## Searching over the biaxial strain in the (0001) plane for a wanted volume per atom in ZrCo6Si2Ge4 (P-6m2)

The question is at what biaxial strain in the (0001) plane the volume per atom of ZrCo6Si2Ge4 (P-6m2) equals 13.436 Å³, give or take 0.030 Å³. Each run is a PET-OMat-S calculation in UPET. Keep in mind that runs are restricted to 0, +1, +2 and +3 %.

Run one is at 0 % and yields 12.850 Å³.

So far the result is too low. We know that stretching a crystal usually gives it more volume. That points to +2 %, which gives 13.253 Å³.

Drawing a straight line through the last two results gives roughly +2.9 %. The nearest setting we can use is +3 %, and it gives 13.451 Å³.

That matches 13.436 Å³ within the tolerance, so no more runs are needed.